Which of these 9 films that contain cadmium has an ionisation energy of 3.9 eV, within 0.1 eV? The ionisation energy is calculated with PBE in the unnamed plane-wave code, one candidate at a time.

From earlier calculations, the candidates have the following values of band gap:

| candidate | crystal structure | film | band gap (eV) |
|---|---|---|---|
| ZnCd4Te5(100) | Imm2 | 4.6 Å | 2.0 |
| MgCd3HgTe5(100) | Imm2 | 7.0 Å | 1.3 |
| MgZnCd2S2O2(110) | Amm2 | 7.0 Å | 1.5 |
| Cd5SeS4(11-20) | R3m | 8.5 Å | 1.6 |
| ZnCd3Te2Se2(11-20) | P3m1 | 8.9 Å | 1.5 |
| CdSO4(100) | Pmn2_1 | 9.9 Å | 2.8 |
| Zn2CdO3(100) | Cmc2_1 | 5.1 Å | 1.5 |
| Ca2Zn3CdSb4(10-11) | – | 14 Å, Cd at the surface | 0.4 |
| CdAs(001) | Pbca | 8.2 Å | 0.7 |

For films that contain cadmium, earlier results point to a rule: a larger band gap usually means a higher ionisation energy. That guides the choice of candidates.

The first candidate is MgCd3HgTe5(100), with an ionisation energy of 5.2 eV. Too high. We move to a smaller band gap and try Ca2Zn3CdSb4(10-11) (0.4 eV), which gives 3.9 eV. This is the crystal the search was after, found after two runs.